Among 11 crystals that contain magnesium, the one with a shear modulus of 25.23 GPa, within 2.00 GPa, is sought. The shear modulus is calculated for one candidate at a time with SevenNet-l3i5 in SevenNet 0.13.0.

For each candidate, the formation energy has been obtained in earlier calculations. These values are collected in the table below.

<table>
<tr><th>candidate</th><th>structure</th><th>formation energy (eV/atom)</th></tr>
<tr><td>MgSc3O</td><td>Pm-3m</td><td>−1.3517</td></tr>
<tr><td>Mg4ZnCdO6</td><td>Cm</td><td>−2.1551</td></tr>
<tr><td>Mg4MnS5</td><td>P3m1</td><td>−1.2528</td></tr>
<tr><td>MgZn2SiO5</td><td>P4/nmm</td><td>−2.1023</td></tr>
<tr><td>Mg5TeS4</td><td>I4/m</td><td>−1.2400</td></tr>
<tr><td>MgZnSn2O6</td><td>R3</td><td>−1.7959</td></tr>
<tr><td>MgZr2O5</td><td>Cmcm</td><td>−3.1602</td></tr>
<tr><td>Mg2GeO4</td><td>I-42d</td><td>−2.2967</td></tr>
<tr><td>MgScZnAl3O8</td><td>R3m</td><td>−2.8431</td></tr>
<tr><td>MgHgGeSnO6</td><td>R3</td><td>−1.5446</td></tr>
<tr><td>Mg4Zn2CdO7</td><td>C2/m</td><td>−2.0211</td></tr>
</table>

Candidates were chosen with reference to earlier results for crystals that contain magnesium, which show that a higher formation energy mostly goes with a lower shear modulus.

1. For Mg4MnS5, the first candidate, the shear modulus is calculated to be 18.17 GPa.
2. With the result below the target, MgHgGeSnO6 is selected next for its lower formation energy of −1.5446 eV/atom. This yields 51.13 GPa.
3. A straight line through the last two results places the target at a formation energy of about −1.3153 eV/atom. Of the remaining candidates, MgSc3O (−1.3517 eV/atom) comes closest and gives 37.27 GPa.

A formation energy between −1.3517 eV/atom and −1.2528 eV/atom is indicated by the search rule together with the results obtained so far. Since no untried candidate has a formation energy within these bounds, no further calculations were carried out. The closest result, 18.17 GPa, was obtained for Mg4MnS5.